Using PBEsol+D3 in GPAW, I searched for the biaxial strain in the (0001) plane at which the minimum direct gap of GaIn2P3 (P3m1) equals 0.44 eV, within a tolerance of 0.01 eV. The crystal structures had been relaxed beforehand with PBE. The calculations can only be carried out at -1, 0, +1 and +2 %, so the answer is limited to these settings.

The calculation at 0 %, the first of the series, gave 0.40 eV. The result is too low, but a single run cannot indicate the direction. A second run at +1 % gave 0.36 eV. On a straight line through the two latest runs, the target falls at about −1.0 %. The run at −1 %, the closest available, gave 0.44 eV. With this result the target is met within the tolerance, after three runs.

The runs described above are listed below in the order in which they were made.

| strain (%) | minimum direct gap (eV) |
|---|---|
| 0 | 0.40 |
| 1 | 0.36 |
| −1 | 0.44 |